The task is to find, among 10 crystals of space group P3m1, a crystal with a Fermi velocity of 4.5 ×10⁵ m/s give or take 0.2 ×10⁵ m/s. We work through the candidates one by one, using AM05 in VASP 6.6.1.

For each candidate, the mean nearest-neighbour distance is already known from earlier calculations. The values are collected in the following table.

```
candidate	mean nearest-neighbour distance (Å)
NbVCO	2.10
InCuO2	2.06
NbVCN	2.10
AlCuAg	2.60
TaWMo	2.74
In2AsN	2.29
VGeSnC	2.12
WMoSiC	2.27
CdHgAsCl	2.60
TiGeSnC	2.18
```

Earlier results for crystals of space group P3m1 show that those with a larger mean nearest-neighbour distance mostly have a higher Fermi velocity as well. We use this to guide the choice among the candidates. The search opens with InCuO2, whose calculated Fermi velocity is 1.9 ×10⁵ m/s. The value lies below the target, so we turn to WMoSiC, whose mean nearest-neighbour distance of 2.27 Å is larger. It comes out at 4.4 ×10⁵ m/s. This is the crystal that meets the target, found after two runs.